The aim is to find the strain along [1-100] under uniaxial stress at which the volume per atom of TaN (WC type) reaches 10.81 Å³, within 0.01 Å³. This is determined with PBEsol calculations in VASP. Runs are available at 0, +0.8, +1.6 and +2.4 % and at no intermediate or further settings.

The run at 0 % is the first and gives 10.65 Å³. Because stretching a crystal usually gives it more volume, a value that is too low indicates which side to search. The next setting was +1.6 %, and the result was 10.75 Å³. The straight line through the two most recent results crosses the target at about +2.56 %. At +2.4 %, the nearest setting available, the result is 10.81 Å³. Since this is close enough to 10.81 Å³, the search is complete.